### Search over biaxial strain in the (10-10) plane for a target volume per atom in SiC (P6_3mc)

The biaxial strain in the (10-10) plane is sought at which SiC (P6_3mc) has a volume per atom of 10.144 Å³ (tolerance 0.030 Å³). Runs are done with EDIP in LAMMPS. Runs can only be made at the following settings: -1.5, 0, +1.5 and +3 %.

Starting at 0 %, the result is 10.377 Å³. The result so far is too high, and stretching a crystal usually gives it more volume. On that basis the search continues with -1.5 %, which returns 10.150 Å³. This meets the target: at -1.5 % the value is 10.150 Å³, after two runs.